Which of 12 crystals that contain lithium has a band gap of 1.24 eV, within 0.10 eV? To find out, the band gap is calculated with PBE in FLEUR for one candidate at a time. The geometries entering these calculations come from an earlier relaxation with PBEsol. Before the search begins, the mean atomic mass is known for all candidates. The values are listed below.

| candidate | structure | mean atomic mass (u) |
|---|---|---|
| LiBiO2 | R-3m | 62 |
| Li2CuSb | F-43m | 50 |
| LiCdP | half-Heusler | 50 |
| KLiZnS2 | I-4m2 | 35 |
| Li3N | P6_3/mmc | 9 |
| LiInPt2 | P4/mmm | 128 |
| Li2ZnGaAg4 | P4/mmm | 73 |
| Li3SbO4 | I4/mmm | 26 |
| LiZnAs | half-Heusler | 49 |
| Li3Sb | P6_3/mmc | 36 |
| KLiH2S2 | P-4m2 | 19 |
| LiCo3O6 | C2/m | 28 |

We know from earlier results that, within crystals that contain lithium, a higher mean atomic mass usually comes with a smaller band gap, and we let this guide the choice.

The first candidate is LiCo3O6. Its band gap is 0.00 eV. Too low. Following the rule of thumb, we move to a lower mean atomic mass and calculate Li3N (9 u), which gives 1.26 eV. The result agrees with the target within the tolerance, so the search ends with this crystal.